**Tuning the band gap of LuYAl2O6 (R32) by biaxial strain in the (0001) plane**

To pin down the biaxial strain in the (0001) plane at which LuYAl2O6 (R32) had a band gap of 5.38 eV, within 0.04 eV, a series of PBE runs was made in VASP 6.6.1. Only a fixed set of settings was available for the simulations: -2, 0, +1 and +2 %.

Starting at 0 %, the calculation returned 5.27 eV. The value was below the target, but one run gave no direction, so the next was made at −2 %, giving 5.46 eV. In the end the target of 5.38 eV was bracketed but not met. The results for the neighbouring settings −2 % and 0 % both fell outside the tolerance, with −2 % nearer at 5.46 eV. Joining them with a straight line gave an estimate of about −1.2 % for the point where the target would be reached.